## LiAu3 (I4/mmm): finding the biaxial strain in the (001) plane that gives the wanted Fermi velocity

The task: find the biaxial strain in the (001) plane at which LiAu3 (I4/mmm) has a Fermi velocity of 10.6 ×10⁵ m/s, within 0.1 ×10⁵ m/s. We use PBEsol in FLEUR for each run. The geometry of each crystal was relaxed earlier, using PBE. Pick from 0, +0.75, +1.5 and +2.25 %. Those are the only settings we can run.

Our first setting is 0 %. It gives 10.8 ×10⁵ m/s.

Since the first setting was at the end of the list and gave a value that is too high, the remaining settings all lie on one side. We take +0.75 %. The result is 10.6 ×10⁵ m/s. The search ends here, after two runs, since this result meets the target within the tolerance.